The aim here is to find the share of Al replaced by In at which Al2AsP (Cm) has a volume per atom of 22.231 Å³, within 0.300 Å³, using PET-OMAD-S calculations in UPET 0.3.1. No intermediate settings are available, as runs are limited to 0, 16.7, 50, 83.3 and 100 %.

At 0 %, the initial run yields 21.617 Å³. With the first run at the limit of the range giving too low a value, the remaining settings all lie on one side of it. Of these, 50 % is taken next. The result is 23.957 Å³. The last two runs, joined by a straight line, point to about 13 %. Running at the nearest available setting, 16.7 %, gives 22.381 Å³. With this value inside the tolerance, the workflow finishes.